The question addressed here is which biaxial strain in the (11-20) plane brings the mean nearest-neighbour distance of Al2Ga3InAs6 (P3m1) to 2.463 Å, to within 0.001 Å, and it is answered by a series of r2SCAN calculations with VASP 6.6.1. Only the settings -1, -0.5, 0, +0.5 and +1 % are admissible in the runs, which means that the search proceeds over these values alone.

A first calculation at +1 % gives a value of 2.484 Å. As the current result is too high and stretching a crystal usually moves its atoms apart, the search continues on the side this indicates, with +0.5 %. That run gives 2.480 Å. Since the previous step was in the right direction but too short, we proceed to -0.5 %, where the result is 2.463 Å. The target of 2.463 Å is thus met within the tolerance, which concludes the search.

The runs described above are listed in the table below in the order in which they were carried out.

| strain (%) | mean nearest-neighbour distance (Å) |
|---|---|
| 1 | 2.484 |
| 0.5 | 2.480 |
| -0.5 | 2.463 |